## How the Fermi velocity of YC2 (I4/mmm) depends on strain along [001] under uniaxial stress: status of the search

This part concerns YC2 (I4/mmm). Using r2SCAN calculations in the unnamed code, I search for the strain along [001] under uniaxial stress at which its Fermi velocity is 9.53 ×10⁵ m/s, give or take 0.03 ×10⁵ m/s. Runs are possible only at -3, -2, -1 and 0 %, so the answer has to come from these settings.

At -1 % I get 9.72 ×10⁵ m/s. This is too high. One run does not tell me which direction to go, so I made a second run at -2 %, which gives 9.91 ×10⁵ m/s. From a straight line through the two most recent points, the target should be near 0.0 %. Running at 0 %, the closest available setting, gives 9.54 ×10⁵ m/s. This is within the tolerance, so I stopped the search after three runs.

I have collected every run mentioned above in the following table, in the order in which I made them.

```
strain (%)  mean Fermi velocity (×10⁵ m/s)
-1                                    9.72
-2                                    9.91
0                                     9.54
```